Screening films with (010) faces for a target density of states near the Fermi level

We look among 10 films with (010) faces for one with a density of states near the Fermi level of 0.63 states/eV per atom, within 0.03 states/eV per atom. The candidates are calculated one after the other with PBEsol, using GPAW.

Each candidate's mean nearest-neighbour distance, known from earlier work of this kind, is given in the table that follows.

| candidate | crystal structure | film | mean nearest-neighbour distance (Å) |
|---|---|---|---|
| TiAl2N3(010) | Pmmn | 4.1 Å | 2.0204 |
| WMoSi4(010) | P2_1/m | 6.8 Å | 2.5471 |
| Nb2GeS(010) | Imm2 | 5.2 Å | 2.5016 |
| TaW3Si8(010) | Cmmm | 3.9 Å | 2.5005 |
| ReW3(010) | Immm | 8.9 Å | 2.6556 |
| VWMo3C5(010) | – | 14 Å, V at the surface | 2.1193 |
| TiMo(010) | Cmmm | 13.9 Å | 2.6436 |
| TiIrSi2(010) | P2_1/m | 6.0 Å | 2.4101 |
| MoSiGe(010) | Fdd2 | 6.6 Å | 2.5256 |
| MoP2(010) | Cmc2_1 | 5.6 Å | 2.2828 |

For films with (010) faces, previous results indicate that the density of states near the Fermi level is mostly higher where the mean nearest-neighbour distance is larger. The search makes use of this when choosing the next crystal.

The search begins with TiIrSi2(010), for which the calculation gives 0.70 states/eV per atom. As the result lies above the target, the next choice is MoP2(010), with a smaller mean nearest-neighbour distance of 2.2828 Å. It gives 0.61 states/eV per atom. This crystal is therefore the one we were looking for, and no further candidates need checking.